We now ask at which pressure the density of CoPtSi2 (Pm) reaches 10.34 g/cm³, to within 0.03 g/cm³, and we answer this with calculations using PBEsol in VASP. The only settings at which we can run the calculation are 0, 3, 6 and 12 GPa.

The first run, at 3 GPa, gives 9.97 g/cm³. We know that pressure raises the density. With the current value too low, this points us toward 6 GPa, and the run there gives 10.10 g/cm³.

By a linear estimate from the last two runs, the target should lie at about 11.5 GPa. The run at 12 GPa, the nearest setting available, gives 10.35 g/cm³. This meets the target of 10.34 g/cm³ within the tolerance, which brings the search to an end.